## Finding the pressure that gives ZnPt (P4/mmm) the wanted Fermi velocity

In this exercise, the pressure is varied until the Fermi velocity of ZnPt (P4/mmm) lies within 0.020 ×10⁵ m/s of 11.636 ×10⁵ m/s. The Fermi velocity is calculated with PBE in FLEUR MaX-R8.1. You may choose from 0, 3, 6, 9 and 12 GPa, and no other settings are possible.

Starting at 0 GPa, the result is 11.352 ×10⁵ m/s. Since the starting setting was an extreme one and its result came out too low, the search can only move in one direction. Trying 6 GPa gives 11.624 ×10⁵ m/s. That is close enough to 11.636 ×10⁵ m/s to lie within the tolerance, so the search stops after two runs.